In this section I try to find which of 10 crystals of space group C2 has a band gap of 1.997 eV to within 0.080 eV, calculating the band gap of one candidate after another with LDA in SIESTA 5.4.2. The geometries were not relaxed as part of these calculations, but had been relaxed beforehand with PBE. The mean atomic mass of every candidate is already known and is listed in the table below.

| candidate | mean atomic mass (u) |
|---|---|
| Zr2HfCN2 | 67 |
| SrZrNb2O8 | 41 |
| HfSi2GeO8 | 36 |
| SrAg4PbO4 | 79 |
| MgSi2SnO7 | 28 |
| CaZrNb2O8 | 37 |
| CdSi2SnO7 | 36 |
| SrCaZr2Nb4O16 | 39 |
| NaLiTaNbO6 | 40 |
| Ge4Se5S3 | 65 |

Among crystals of space group C2, previous results suggest that when the mean atomic mass is higher, the band gap is mostly smaller, so this relation was used to select candidates.

1. The first calculation was done for SrCaZr2Nb4O16, and the result is 3.017 eV.
2. This is too high, so the next candidate should have a higher mean atomic mass: Ge4Se5S3, with a mean atomic mass of 65 u, which gives 1.692 eV.
3. As this is too low, a crystal with a lower mean atomic mass was needed, so SrZrNb2O8 (mean atomic mass of 41 u) came next and gave 2.963 eV.

Because none of the untried candidates has a mean atomic mass between 41 u and 65 u, which is where the results and the search rule place the wanted crystal, we stopped after three runs. The closest value belonged to Ge4Se5S3, namely 1.692 eV.